At which thickness of a film with (010) faces does the density of states near the Fermi level of Hf3TiN2 (Amm2) reach 0.694 states/eV per atom, within 0.010 states/eV per atom? Calculations with PBEsol in GPAW answer this. Calculations are available only at 3.7, 7.5, 11.2 and 15 Å.

At 11.2 Å, the first result is 0.760 states/eV per atom. Too high. One run gives no direction, so a second is made at 7.5 Å: 0.856 states/eV per atom. Turning to the other side, a run at 15 Å gives 0.696 states/eV per atom. The target 0.694 states/eV per atom is met within the tolerance, which ends the search after three runs.